**Reaching a set density in Al3AgAs2Te2 (P-4m2) by changing the share of As replaced by P**

The question is at which share of As replaced by P the density of Al3AgAs2Te2 (P-4m2) reaches 4.626 g/cm³, within 0.020 g/cm³. We answer it with r2SCAN calculations in the unnamed code. The settings we can actually compute are 0, 25, 50, 75 and 100 %, and no others.

Starting from 25 %, we obtain 4.525 g/cm³. Too low, and with a single point the direction is unclear. A second run at 75 % gives 4.290 g/cm³. Fit a straight line to the last two results and the target lands at roughly 4 %. At 0 %, the nearest setting, we get 4.636 g/cm³. That is within the tolerance, so the search stops here.